Search over biaxial strain in the (0001) plane for the volume per atom of TaNb2WC2 (P3m1)

The aim is the biaxial strain in the (0001) plane at which TaNb2WC2 (P3m1) has a volume per atom of 13.34 Å³, within 0.03 Å³. Runs with PBE in VASP are used to find it. Runs are available only at -3, -2, -1 and 0 %.

The first run, at 0 %, gives 13.70 Å³. So far the value was too high. The next setting, -2 %, lies on the side indicated by the fact that stretching a crystal usually gives it more volume. Its result was 13.32 Å³. After two runs, the setting -2 % gives 13.32 Å³, which meets the target of 13.34 Å³. Interpolating between the runs places exactly 13.34 Å³ at about -1.89 %.